Searching films with (110) faces for a target work function

For 9 films with (110) faces, the question is which one has a work function of 4.4 eV, give or take 0.1 eV. The work function of each candidate is calculated in turn with optB88-vdW in SIESTA.

From earlier calculations, the candidates have the following values of the mean nearest-neighbour distance.

| candidate | crystal structure | film | mean nearest-neighbour distance (Å) |
|---|---|---|---|
| Ge5Sn5F4(110) | – | 11 Å, H-capped, F at the surface | 2.235 |
| NiPtRu2(110) | Pmmm | 4.3 Å | 2.546 |
| TiMoSi2(110) | P2_1/m | 9.2 Å | 2.482 |
| Ni3Sn4(110) | C2/m | 11.4 Å | 2.579 |
| RhO2(110) | rutile | 12.7 Å | 1.963 |
| YSb(110) | rock salt | 8.7 Å | 3.029 |
| CoNiCu(110) | Imm2 | 10.1 Å | 2.445 |
| IrTe2(110) | C2/m | 9.3 Å | 2.618 |
| ZnCu(110) | CsCl type | 8.2 Å | 2.556 |

For films with (110) faces, earlier results suggest that the work function is mostly smaller where the mean nearest-neighbour distance is larger. Candidates are chosen with this in mind.

First in line is RhO2(110), with a work function of 6.8 eV. With the result too high, ZnCu(110) follows, having a larger mean nearest-neighbour distance of 2.556 Å. It gives 4.4 eV. The search ends here, since this crystal meets the target of 4.4 eV.